# Tuning the Young's modulus of BaS (rock salt) by changing the pressure

The task was to find the pressure that brought the Young's modulus of BaS (rock salt) to 79.64 GPa, within 0.60 GPa. Each run was a PBEsol calculation done in Quantum ESPRESSO. We restricted ourselves to 0, 2, 4 and 6 GPa, because no calculations could be carried out at any other setting.

We started at 0 GPa and got 66.83 GPa.

We had started at one end of the range, and the result there was already too low. Because no setting lay further out on that side, the search could only continue in the other direction. The next run used 4 GPa and returned 76.23 GPa.

We drew a straight line through the last two results. It crossed the target at about 5.5 GPa, so we ran the nearest available setting, 6 GPa, and got 79.43 GPa.

This was close enough. The setting 6 GPa gave 79.43 GPa, and the search was finished after three runs.

Here are all of the runs from this walkthrough, listed in the order they were made.

\begin{tabular}{lr}
\hline
pressure (GPa) & Young's modulus (GPa) \\
\hline
0 & 66.83 \\
4 & 76.23 \\
6 & 79.43 \\
\hline
\end{tabular}